**TiVO4 (single layer): finding the strain along the line at right angles to a shortest lattice vector under uniaxial stress that gives the wanted density of states near the Fermi level**

We look for the strain along the line at right angles to a shortest lattice vector under uniaxial stress at which the density of states near the Fermi level of TiVO4 (single layer) reaches 0.565 states/eV per atom, within 0.005 states/eV per atom, and answer this with WC calculations in Quantum ESPRESSO 7.5. A relaxation with PBEsol provides the crystal structures for these calculations. At present the workflow accepts just the settings -1.5, -0.75, 0, +0.75 and +1.5 %.

Our first run uses 0 % and returns 0.548 states/eV per atom. Since the value is too low and one point gives no direction, we make a second run at +1.5 %. It yields 0.510 states/eV per atom. The last two runs define a straight line that meets the target at roughly -0.67 %. We take -0.75 %, the nearest available setting, and obtain 0.575 states/eV per atom. Neither -0.75 % nor 0 % reaches the tolerance, although 0.565 states/eV per atom lies between their results. The search therefore stops with -0.75 % as the nearest setting, giving 0.575 states/eV per atom, and estimates by a straight line that the target falls at about -0.47 %.